The task was to find the pressure at which the mean nearest-neighbour distance of LaPd3B (Pm-3m) reached 2.3493 Å, within 0.0040 Å. This was determined with PBE calculations in Quantum ESPRESSO. No runs could be made outside the settings 0, 4, 8 and 16 GPa.

The search started at 0 GPa, which gave 2.3904 Å.

The last result was too high. The next setting, 4 GPa, was chosen on the side indicated by the fact that pressure usually brings the atoms closer together. It gave 2.3673 Å.

A linear estimate from the last two results put the target at about 7.1 GPa. The run was made at 8 GPa, the closest setting, and gave 2.3471 Å.

The tolerance was met, and the search ended here.